## Picking out one of the crystals of space group I-42m by its formation energy

Among 10 crystals of space group I-42m, I'm looking for one whose formation energy comes to -1.110 eV/atom, within 0.100 eV/atom. Method: r2SCAN in the unnamed code, one candidate per run.

Each candidate's mean atomic mass is already available. The list:

| candidate | mean atomic mass (u) |
|---|---|
| CdAg2GeSe4 | 89.6 |
| ZnCu2GeSe4 | 72.6 |
| Be3CoO4 | 18.7 |
| BaNa2SiSe4 | 65.9 |
| CdAg2SiSe4 | 84.0 |
| Zr3GeO8 | 39.5 |
| CdAg2SnSe4 | 95.3 |
| Sc2CuAgS4 | 48.7 |
| Mg2ZnHgS4 | 55.4 |
| KLaHf2O6 | 63.1 |

Past results on crystals of space group I-42m point one way. A higher mean atomic mass usually comes with a higher formation energy, and that helps decide what to try.

1. First candidate: CdAg2SnSe4. Its formation energy comes out at -0.415 eV/atom.
2. Too high. Going to a lower mean atomic mass, I picked CdAg2SiSe4 (84.0 u), which gives -0.438 eV/atom.
3. That's too high, so next is a crystal with a lower mean atomic mass: ZnCu2GeSe4, at 72.6 u. It gives -0.433 eV/atom.
4. Against the rule of thumb, ZnCu2GeSe4 moved away from the target. Mean atomic mass is a guide, not the whole story. To bring the value down, a crystal with a lower mean atomic mass is chosen. This is Mg2ZnHgS4 (55.4 u), which gives -1.133 eV/atom.

That matches the target of -1.110 eV/atom, and the search is done after four runs.